The search looks among 11 point defects in crystals that contain selenium for one with a maximum gap near the Fermi level of 0.6 eV, within 0.1 eV. Each candidate is calculated in turn with PBEsol in the unnamed code.

The table lists the candidates with their distance to the site's neighbours. The values come from earlier calculations.

```
candidate  crystal structure                             defect  mean distance to neighbours (Å)
Al4CdP4Se                R3m          S-doped, cell of 40 atoms                           2.4667
MgSe             zinc blende          S-doped, cell of 54 atoms                           2.4753
MgPSe3                     –   S-doped, sheet, cell of 40 atoms                           2.0450
Pb2TeSe                  P-1         As-doped, cell of 32 atoms                           2.9889
Mg2SnSe3                Immm         Ga-doped, cell of 30 atoms                           2.8157
ZnCdSeS                  R3m         Al-doped, cell of 32 atoms                           2.3481
MgZn4Se4S                R3m          B-doped, cell of 30 atoms                           2.0219
Cd3Se2S                   Cm                           8.33% Br                           2.8622
Ga3Te2Se                   –                    8.33% Sb, sheet                           2.6434
ZrTiSe4                    –  Sb-doped, sheet, cell of 36 atoms                           2.9022
Zn3CdSe4               P-43m         Ga-doped, cell of 32 atoms                           2.4842
```

Among point defects in crystals that contain selenium, a larger distance to the site's neighbours mostly goes with a smaller maximum gap near the Fermi level, according to earlier results. The search made use of this.

The search starts with As-doped Pb2TeSe. The result is 0.3 eV.

The result is below the target. So the next candidate has a smaller distance to the site's neighbours: Cd3Se2S with 8.33% Br, at 2.8622 Å. It gives 0.6 eV.

This is the crystal that was looked for. No further crystals were checked.